## Steering the in-plane stress of TiB (Pnma) with the biaxial strain in the (001) plane

The goal is to find the biaxial strain in the (001) plane at which the in-plane stress of TiB (Pnma) comes to 7.381 GPa, give or take 0.700 GPa. The tool for this is PET-OMAD-S, run in UPET. Runs were possible at a fixed set of values, namely -1.6, -0.8, +0.8 and +1.6 %.

The search begins at -0.8 %, which gives -3.738 GPa.

So far the value is too low. Physics tells us that more stretching needs more tensile stress. That points the search toward +0.8 %. The run there gives 3.646 GPa.

By a linear estimate, the target lies near +1.61 %. The next run uses the closest setting, +1.6 %. It returns 7.068 GPa.

The value falls within the tolerance. With three runs, the search is complete.